**The maximum zone-centre phonon frequency without LO shift of Al3As2P (Imm2) as a function of pressure, and where it hits the target**

The aim is to find the pressure at which Al3As2P (Imm2) has a maximum zone-centre phonon frequency without LO shift of 449 cm⁻¹, to within 2 cm⁻¹. The runs use PBE in GPAW. We can only run the calculations at 0, 1.5, 3 and 6 GPa.

We start at 1.5 GPa and get 420 cm⁻¹. Since the value is too low and one run cannot tell the direction, we also run at 6 GPa. The result is 450 cm⁻¹. The result matches the target within the tolerance, so we stop here.